We want the density of Zn2SiSnO6 (R3) to come to 5.66 g/cm³, within 0.01 g/cm³, and ask which biaxial strain in the (0001) plane achieves this. The answer comes from PBE calculations in VASP 6.6.1. We can carry out runs at 0, +1, +2 and +3 % and at no other settings.

At +3 %, the starting point, the result is 5.56 g/cm³. So far the value is too low. Physics gives a clear hint here: stretching a crystal usually lowers its density. Following that hint, we move to +2 % and obtain 5.66 g/cm³. This is within the tolerance, and the search ends here after two runs.